Which biaxial strain in the (0001) plane gives WMoS4 (P-6m2) a volume per atom of 16.68 Å³, within 0.07 Å³? Runs with PBE+D3(BJ) in VASP settle it. Calculations can be done at -2.4, -1.2, 0, +1.2 and +2.4 % and at no other setting.

At +2.4 % the result is 18.04 Å³. The current value is too high. It is known that stretching a crystal usually gives it more volume. This points to 0 %, and the run there gives 17.34 Å³. The last two results, joined by a straight line, hit the target at about -2.3 %. A run at -2.4 %, the nearest setting, gives 16.65 Å³. This is within the tolerance of the target, so the search ends.

For reference, the runs above are listed here in the order they were done.

```
strain (%)  volume per atom (Å³)
2.4                        18.04
0                          17.34
-2.4                       16.65
```